### Locating a chosen minimum direct gap among crystals that contain aluminium

Among 9 crystals that contain aluminium, we look for one whose minimum direct gap comes to 1.8 eV, allowing 0.1 eV. The minimum direct gap is obtained with PBEsol in Quantum ESPRESSO 7.5, candidate by candidate. Relaxation of the crystal structures had been carried out with PBE+D3(BJ) before the present calculations.

The table below lists the mean atomic mass of each candidate, which is already known.

```
candidate  structure  mean atomic mass (u)
AlBN2           P3m1                 16.45
AlB2PN2           Cm                 17.93
AlB7As8         Imm2                 43.88
Al3B5N8         Imm2                 15.44
AlB5N6           R32                 13.76
AlB7P8          Imm2                 21.90
AlB3N4          Pmm2                 14.43
Al2SeS           R3m                 41.25
AlB7N8          Imm2                 13.42
```

Among crystals that contain aluminium, a higher mean atomic mass has mostly gone together with a smaller minimum direct gap in earlier results, and the search makes use of this.

A first calculation, for AlB7N8, yields a minimum direct gap of 2.8 eV.

With the last value too high, AlB7P8 is taken next, as its mean atomic mass (21.90 u) is higher. The calculation yields 0.7 eV.

The linear estimate from the last two results is a mean atomic mass of about 17.46 u. Closest to this among those left is AlB2PN2 at 17.93 u, giving 1.8 eV.

This crystal is the one sought, and the search ends after three runs.